Target density of states at the Fermi level: a search through crystals that contain hafnium

Aim of this series: pick out, from 13 crystals that contain hafnium, a crystal with a density of states at the Fermi level of 0.985 states/eV per atom within 0.040 states/eV per atom, calculating one candidate at a time with PBE in Quantum ESPRESSO 7.5. The calculations started from structures already relaxed with PBEsol.

The mean atomic mass of each candidate was already known:

```
candidate  structure  mean atomic mass (u)
HfNbNi2       P4/mmm                 97.20
HfMoN         Pmn2_1                 96.15
HfNbPb2O6     P4/mmm                 78.18
HfTaPb2O6      Fm-3m                 86.98
HfSi2           Fddd                 78.22
HfAlN         Pmn2_1                 73.16
Ba2HfNbO6     P4/mmm                 64.21
ZrHfN         Pmn2_1                 94.57
HfVNi2        P4/mmm                 86.70
HfTaNi2       P4/mmm                119.21
Sr2HfNbO6     P4/mmm                 54.26
Mg2HfNbO6     P4/mmm                 41.60
HfTiN         Pmn2_1                 80.12
```

Previous results for crystals that contain hafnium had shown that the density of states at the Fermi level was mostly higher where the mean atomic mass was higher. This was used to pick candidates. Run 1 was on HfAlN. The density of states at the Fermi level came to 0.321 states/eV per atom. The last result was below the target. Next was HfTaNi2, chosen for its higher mean atomic mass of 119.21 u, and it gave 0.979 states/eV per atom. Its result lay within the tolerance, so this was the crystal looked for. The search ended after two runs.